Goal: a band gap of 1.56 eV, within 0.07 eV, among 15 crystals that contain selenium. Method: HSE06@PBE in GPAW 26.7.0, applied to one candidate after another. The geometries come from an earlier relaxation with PBEsol. The mean atomic mass is available for all candidates:

| candidate | mean atomic mass (u) |
|---|---|
| Cd3Se2S (Cm) | 87.9 |
| Cd4Te3Se (Pmm2) | 113.9 |
| Zn3Cd3SeS5 (Cm) | 64.4 |
| Ba2SeSO6 (Pm) | 48.2 |
| MgCd5SeS5 (P3m1) | 68.8 |
| Cd4TeSeS2 (Cm) | 90.0 |
| BaSeS (Cc) | 82.8 |
| SrAg4Se2I2 (P4/mmm) | 103.4 |
| Mg6TeSe3S2 (P3m1) | 47.9 |
| CaIn2Se4 (Aem2) | 83.7 |
| LiLaW2Se8 (I-4) | 95.4 |
| Mg6Te5Se (Cm) | 71.9 |
| Zn5SeS4 (Cm) | 53.4 |
| NaLiGa2Se4 (C222_1) | 60.7 |
| Na4Zn4SiSe2C (I4mm) | 46.0 |

We know something from earlier results. In crystals that contain selenium, the band gap is mostly smaller when the mean atomic mass is higher. The search uses this.

The search begins with NaLiGa2Se4, which gives 2.82 eV. The last result is too high. So the next candidate has a higher mean atomic mass: Cd3Se2S, at 87.9 u. It gives 1.56 eV. This crystal is the one sought. The search took two runs.